This search looks for the biaxial strain in the (001) plane that gives ZrO2 (P2_1/c) a mean nearest-neighbour distance of 2.1195 Å, within 0.0020 Å. All runs use PBE in VASP 6.6.1. The available settings are 0, +0.75, +1.5 and +2.25 %. No others can be run.

The first run is at 0 %. It gives 2.0952 Å. Current value: too low. Since stretching a crystal usually moves its atoms apart, the search moves toward +1.5 %. The run at +1.5 % gives 2.1189 Å. This is within the tolerance. The search ends here.